This record addresses the following question: at which biaxial strain in the (001) plane does the volume per atom of Ca3BN3 (P4/mmm) reach 14.398 Å³, within 0.040 Å³? The answer is determined by calculations with SevenNet-l3i5 in SevenNet. Calculations are available only at the following settings: -3.6, -2.4, -1.2 and 0 %.

The first run, at 0 %, gives 14.893 Å³. As stretching a crystal usually gives it more volume, and the value obtained so far was too high, the search continued with -1.2 %. The result was 14.641 Å³. A straight line through the last two runs reaches the target at about -2.4 %. The nearest available setting is -2.4 %, which gives 14.397 Å³. With 14.397 Å³ at -2.4 %, the target of 14.398 Å³ is met. In total, three runs were required.